## Solving for the pressure at which TiSi2O6 (C222) reaches a target density

The target is a density of 2.444 g/cm³ for TiSi2O6 (C222), within 0.010 g/cm³. The setting to vary is the pressure. Each run uses rigid-ion Morse in LAMMPS. The available settings are 0, 3, 6 and 12 GPa. No others can be used.

The search begins at 0 GPa. This gives 2.379 g/cm³. The value so far is too low. We know that pressure raises the density. The next setting is therefore 3 GPa. It gives 2.438 g/cm³. That lies within the tolerance. The search took two runs.